## Which of the crystals that contain silicon has the wanted band gap?

Using PBE+D3(BJ) in Quantum ESPRESSO 7.5, we search 10 crystals that contain silicon for one with a band gap of 4.81 eV, allowing a deviation of 0.20 eV. Candidates are calculated one at a time. The table below lists the mean atomic mass of each candidate, which is already known.

```
candidate  structure  mean atomic mass (u)
BaSiN2          P3m1                    48
Si3As2O9      P6_3/m                    27
ZnSiPbS4         R3m                    61
HgSiF6        P4/mmm                    43
Si3GeO8         Cmmm                    24
SiO2          I4/mcm                    20
SiGeP2            Cm                    41
CdCu2SiO4      P-3m1                    41
CdSi2SnO7         C2                    36
NaSi2N3       Cmc2_1                    20
```

For crystals that contain silicon, a higher mean atomic mass has mostly gone together with a smaller band gap in earlier results, and this helps us decide which candidate to try.

1. For CdCu2SiO4, the first candidate, the calculated band gap is 0.00 eV.
2. The value falls short of the target, so we go to a lower mean atomic mass. For SiO2 (mean atomic mass 20 u), the result is 4.81 eV.

This result meets the tolerance, so this crystal is the one we wanted.